## Crystals that contain titanium screened for elastic constant C11

Target: an elastic constant C11 of 144 GPa, within 10 GPa. Candidates: 10 crystals that contain titanium. Method: PET-OMat-S in UPET, one candidate per run. Values of formation energy for each candidate, from earlier calculations, are listed below.

\begin{tabular}{lr}
\hline
candidate & formation energy (eV/atom) \\
\hline
HfTiN2 (R3m) & -1.487 \\
TiVSnC (P3m1) & 0.093 \\
TiMoN (I4\_1md) & -0.857 \\
Ti4NbN5 (I4/m) & -1.613 \\
HfTiV2C2N2 (P4/mmm) & -0.966 \\
Ti3Cu7Mo3 (R3m) & 0.062 \\
ZrTiVN3 (P3m1) & -1.485 \\
Ti2NbN3 (I4/mmm) & -1.480 \\
TiTaRu2 (P4/mmm) & -0.534 \\
Ti6AlGaC2 (P4/mmm) & -0.639 \\
\hline
\end{tabular}

In earlier results for crystals that contain titanium, formation energy and elastic constant C11 mostly change in opposite directions. Candidates are chosen accordingly.

The first candidate is TiTaRu2. Its elastic constant C11 comes out as 327 GPa.

Since the value is above the target, TiVSnC is chosen next for its higher formation energy of 0.093 eV/atom. It yields 126 GPa.

From a straight line through the two most recent results, the target lies at a formation energy of about 0.037 eV/atom. The next run is therefore Ti3Cu7Mo3 (formation energy 0.062 eV/atom), giving 223 GPa.

The search ends without a match. Based on the results so far and the selection rule, the wanted crystal should have a formation energy between 0.062 eV/atom and 0.093 eV/atom, but none of the remaining candidates falls in that range. The closest result was that of TiVSnC, at 126 GPa.